Search among crystals with the rock-salt structure for a specified band gap

Which of 8 crystals with the rock-salt structure has a band gap of 3.449 eV, within 0.200 eV? To answer this, candidates are calculated one after another using G0W0@PBE in VASP. The geometries used here are not relaxed with the same method as the properties. They come from an earlier relaxation with PBE.

The search is guided by the mean atomic mass, which is already known for all candidates:

```
candidate,mean atomic mass (u)
CsCl,84.18
BeO,12.51
TlI,165.64
RbF,52.23
NaCl,29.22
RbBr,82.69
TlCl,119.91
TlBr,142.14
```

The choice is guided by earlier results for crystals with the rock-salt structure, in which a higher mean atomic mass usually accompanies a smaller band gap. Starting with BeO gives a band gap of 10.700 eV. This is too high, so a crystal with a higher mean atomic mass comes next: TlI, whose mean atomic mass is 165.64 u. It gives 3.322 eV. This meets the target of 3.449 eV to within tolerance, and the search among the crystals ends.